# Setting the mean nearest-neighbour distance of W2MoSi6 (C2/m) by thickness of a film with (100) faces

Target: a mean nearest-neighbour distance of 2.5412 Å, within 0.0050 Å, for W2MoSi6 (C2/m). Setting varied: thickness of a film with (100) faces. Method: r2SCAN in the unnamed plane-wave code. The accessible settings are limited to 3.9, 7.8, 11.7 and 15.6 Å.

The search starts at 7.8 Å, which gives 2.5208 Å. One run cannot show the direction for a value below the target. A run at 3.9 Å is added and gives 2.4261 Å.

That moved away from the target, so the search turns to 11.7 Å on the other side, which gives 2.5429 Å. The value falls within the tolerance, and no further runs are needed.

The table gives every run from this text, in order of execution.

<table>
<tr><th>thickness (Å)</th><th>mean nearest-neighbour distance (Å)</th></tr>
<tr><td>7.8</td><td>2.5208</td></tr>
<tr><td>3.9</td><td>2.4261</td></tr>
<tr><td>11.7</td><td>2.5429</td></tr>
</table>